At what pressure does H2C9S2N2Cl2 (P-1) reach a minimum direct gap of 1.224 eV, within 0.008 eV? To find out, I run calculations with optB86b-vdW in VASP. Structural relaxation was done beforehand with HSE06+D3. For reference, the settings that can be run are 0, 0.5, 1, 1.5 and 2 GPa. Values in between cannot be computed directly.

First run: at 0 GPa, the value is 1.390 eV. The starting point was the extreme setting, and the value it produced was too high. Because no setting lies further out, the remaining candidates are all on one side. Running 1 GPa gives 1.290 eV. A straight line through the last two runs reaches the target at about 1.66 GPa. The nearest available setting is 1.5 GPa, which gives 1.254 eV. Linearly, the last two runs point to about 1.92 GPa. The run at 2 GPa, as close as the settings allow, gives 1.221 eV. The result is within the tolerance, so no further runs are needed. The search took four runs in total.